The aim of this numerical experiment is to find, among 10 crystals that contain carbon, one whose density is 14.37 g/cm³ within 0.40 g/cm³. The density is calculated with PET-OMAD-S in UPET, one candidate at a time. Already available for every candidate is the mean atomic mass, listed in the following table.

```
candidate  structure  mean atomic mass (u)
TaC        rock salt                 96.48
Ti2NbCN2        I4mm                 38.11
HfTi2CN2        Immm                 52.37
TaNb2C3        P-3m1                 67.13
CdCN2           R-3m                 38.11
TaWC2           Pmm2                 97.20
WSiC2             Pm                 58.99
Ta2NbVC4        Pmm2                 69.22
HfTiC            R3m                 79.46
Sn2Se6C         C222                 80.36
```

The choice of candidate follows a trend seen in earlier results for crystals that contain carbon: where the mean atomic mass is higher, the density is mostly higher as well. The first candidate is WSiC2, for which the density comes out as 8.46 g/cm³. To raise the value toward the target, a crystal with a higher mean atomic mass is chosen next: TaC, at 96.48 u, which gives 14.64 g/cm³. This crystal thus meets the target within the tolerance, which concludes the search after two runs.